We want to know the pressure at which LaS (rock salt) has a volume per atom of 25.454 Å³, to within 0.040 Å³. The runs below were done with PBE in GPAW 26.7.0. Keep in mind that runs exist for 0, 1, 2 and 3 GPa only.

A first calculation at 1 GPa yields 25.133 Å³. Given that the value is too low and that pressure lowers the volume per atom, the appropriate next setting is 0 GPa. It yields 25.437 Å³. This is within the tolerance, so the search stops here.